Goal: among 14 crystals of four elements, one with a formation energy of −2.6584 eV/atom, within 0.1000 eV/atom. Candidates run one by one with MACE-MPA-0 in MACE. From earlier calculations, the candidates have the following mean nearest-neighbour distances.

| candidate | mean nearest-neighbour distance (Å) |
|---|---|
| K2HgSnI6 (P4/mmm) | 3.25 |
| Ta4NbV3C4 (Pm) | 2.10 |
| ZrTiSiGe (Pm) | 2.58 |
| GdZnPO (R-3m) | 2.36 |
| Mn3Cd2Re3Ge4 (Cmmm) | 2.59 |
| TiTaWN3 (P-62c) | 2.04 |
| Sr2RuSnO6 (P4/mcc) | 2.14 |
| MgTaZnRe (F-43m) | 2.74 |
| CoRuSiGe (P2_1) | 2.36 |
| Zr2SiGeS8 (Pmmm) | 2.41 |
| Ca3Zr3In2C2 (P-4m2) | 2.53 |
| InSb3Se2O4 (Amm2) | 2.38 |
| LuAl2BiO6 (R3) | 1.99 |
| ZnTl2SiS4 (C2/m) | 2.51 |

Among crystals of four elements, a larger mean nearest-neighbour distance has mostly gone with a higher formation energy in earlier results. The choice follows this.

The first candidate, ZnTl2SiS4, gives −0.4232 eV/atom.

The result is too high, so LuAl2BiO6 follows, its mean nearest-neighbour distance smaller at 1.99 Å. Result −2.8360 eV/atom.

The last two results, joined by a straight line, reach the target at a mean nearest-neighbour distance of approximately 2.03 Å. The next candidate is therefore TiTaWN3 (2.04 Å), giving −0.9022 eV/atom.

The search ended without a match after three runs. From the results so far and the search rule, the wanted crystal should have a mean nearest-neighbour distance between 1.99 Å and 2.04 Å, but no untried candidate falls in that range. The closest result was that of LuAl2BiO6, at −2.8360 eV/atom.